This memo describes a search among 14 crystals of space group P6/mmm for one with a Young's modulus of 528.92 GPa, within 20.00 GPa. Candidates are calculated one by one with PET-OMAD-S in UPET. The candidates and their formation energy, as obtained in earlier calculations, are listed in the table below.

| candidate | formation energy (eV/atom) |
|---|---|
| LaGa2 | -0.64 |
| HfBe5 | -0.23 |
| LaYRu6B4 | -0.42 |
| KYAg10 | -0.02 |
| LaZn5 | -0.28 |
| KYAu10 | -0.25 |
| ZrNbB4 | -0.95 |
| HfTi3B8 | -1.09 |
| CaCu5 | -0.11 |
| HfB2 | -1.05 |
| MgB2 | -0.14 |
| BaLaAl2Si2 | -0.37 |
| MgSc3B8 | -0.70 |
| KYCu10 | 0.04 |

For crystals of space group P6/mmm, earlier results indicate that the Young's modulus is mostly lower where the formation energy is higher. This trend is used to select the next candidate. A first calculation, for ZrNbB4, gives 461.49 GPa. With the result too low, a candidate with a lower formation energy is selected, namely HfTi3B8 at -1.09 eV/atom. It yields 518.42 GPa. HfTi3B8 meets the target with 518.42 GPa, after two runs.